The question is at which biaxial strain in the (0001) plane the volume per atom of Cd2TeS (P3m1) reaches 29.6 Å³, within 0.1 Å³. We answer it with PBEsol calculations in VASP. Each run must use one of the settings 0, +1, +2 and +3 %. Other settings are not available.

Run 1 is made at +3 %. Result: 30.3 Å³. Known from physics: stretching a crystal usually gives it more volume. With the current value too high, the search moves to +1 % and obtains 29.6 Å³. That is close enough to the target, and no further run is needed.